Among 12 crystals of space group P-1 that contain oxygen, we want the one that reaches a band gap of 3.67 eV, within 0.20 eV. We compute the band gap with HSE06@PBE in GPAW, one crystal after another. Before these calculations, we relax the crystal structures with a different method, PBEsol. For each candidate, the mean atomic mass is already known. Here it is:

```
candidate      mean atomic mass (u)
SrCdAs2O7                      42.0
Ca2MgBi2H4O10                  36.1
ZrSiGeSnO8                     36.6
Al2SiO5                        20.3
Na4SnO4                        30.5
Ca2MgSb2H4O10                  26.9
LiBeBO3                        12.5
KLi4NbO5                       21.8
Ag2PbP2O7                      49.7
ZrHf3O8                        62.9
BaCdAs2O7                      46.5
In2PO5                         42.6
```

Here the mean atomic mass helps us. For crystals of space group P-1 that contain oxygen, earlier results show that a higher mean atomic mass mostly means a smaller band gap, so we pick candidates accordingly.

1. We try ZrSiGeSnO8 first and find 4.28 eV.
2. The result is above the target, so we go for a higher mean atomic mass. With SrCdAs2O7, at 42.0 u, we get 4.31 eV.
3. For SrCdAs2O7, the value drifts away from the target, which tells us mean atomic mass is not the only thing that counts. We carry on with the search. Since we're above the target, we try BaCdAs2O7, with its higher mean atomic mass of 46.5 u. It gives 4.36 eV.
4. Here BaCdAs2O7 pulls us away from the target, contrary to what mean atomic mass suggests. So mean atomic mass is not all that matters, and we continue. Since we're above the target, we try Ag2PbP2O7, with its higher mean atomic mass of 49.7 u. It gives 3.73 eV.

Here we find it: this is the crystal we are after.